What strain along [1-100] under uniaxial stress puts the minimum direct gap of InBO3 (R-3c) at 4.08 eV? Within 0.01 eV is good enough. We try settings one by one with r2SCAN in GPAW. Runs are possible at -2, -1, 0, +1 and +2 %. That's the full list.

Start with 0 %. It comes out at 4.03 eV. That's too low. One run doesn't tell us which way to go. So we try −1 % next. It gives 4.06 eV. Draw a straight line through the last two runs. It hits the target at about −1.7 %. The nearest setting we can use is −2 %. There we get 4.08 eV. This one is within the tolerance. So we are finished. It took three runs.